In this section I look for the biaxial strain in the (010) plane that brings the volume per atom of SiGe11 (Cm) to 22.99 Å³, within 0.04 Å³, with calculations done in GPAW 26.7.0 at the PBEsol level. Only the settings -1, -0.5, 0, +0.5 and +1 % were available for the runs.

The first run, at 0 %, gives 22.71 Å³.

It is known that stretching a crystal usually gives it more volume. As the current value was too low, this pointed towards +1 %, and that run returned 23.06 Å³.

Since the results at 0 % and +1 % lie on either side of the target, the next step is +0.5 %, which lies between them and gives 22.88 Å³.

Neither +0.5 % nor +1 % meets the tolerance, although the target of 22.99 Å³ lies between their results and the two settings are neighbours. The closest result is 23.06 Å³, from +1 %. Drawing a straight line between both results gives about +0.81 % for the target.